Setting the mean nearest-neighbour distance of YRh2Si2 (I4/mmm) through the choice of pressure

Which pressure gives YRh2Si2 (I4/mmm) a mean nearest-neighbour distance of 2.522 Å, within 0.001 Å? Runs with r2SCAN in VASP 6.6.1 settle it. Runs can be done only at 0, 2, 4 and 6 GPa.

The run at 0 GPa comes first and returns 2.531 Å.

The value so far is too high. Since pressure usually brings the atoms closer together, the next setting is 4 GPa, which gives 2.514 Å.

A straight line through the last two runs reaches the target near 2.1 GPa. The nearest available setting is 2 GPa, which gives 2.522 Å.

That meets the target 2.522 Å within the tolerance. Search complete after three runs.